Mg2SeS (P3m1): setting the minimum direct gap by pressure

This section looks for the pressure that brings the minimum direct gap of Mg2SeS (P3m1) to 3.21 eV within 0.02 eV. Each run is a revPBE+D3(BJ) calculation in Quantum ESPRESSO. The geometries come from an earlier relaxation with PBE. The available settings are 0, 2, 4 and 6 GPa. Nothing in between can be computed.

The first setting is 0 GPa, which gives 2.91 eV. The first run used the setting at one end of the range, and its result was too low. That leaves only the settings on one side, so the next run uses 4 GPa, which gives 3.22 eV. This value is close enough to the target, and we stop after two runs. Between the runs, an interpolation puts exactly 3.21 eV at roughly 3.87 GPa.